Goal: a density of 6.49 g/cm³ (within 0.03 g/cm³) for ZnSnO2 (Pm), to be reached by adjusting the pressure. All runs used LDA in CP2K. We could run the calculations at 0, 2, 4 and 6 GPa, and at no other settings.

The series began at 0 GPa, with a result of 6.25 g/cm³. The value so far was too low. Since pressure raises the density, the next run used 2 GPa, on the side this pointed to, and gave 6.47 g/cm³. The result lay within the tolerance, so the search stopped there.